Runs with PBEsol in FLEUR are to find the biaxial strain in the (110) plane at which the band gap of SiC (zinc blende) is 1.17 eV, within 0.02 eV. Runs are possible only at -2.25, -1.5, -0.75 and 0 %.

Run 1, at 0 %, gives 1.24 eV. Since the first run already sat at an end of the range and came out too high, the search can only move the other way. -0.75 % gives 1.16 eV. The target of 1.17 eV is met within tolerance, so the search stops here. Interpolated between the runs, the setting for exactly 1.17 eV is about -0.656 %.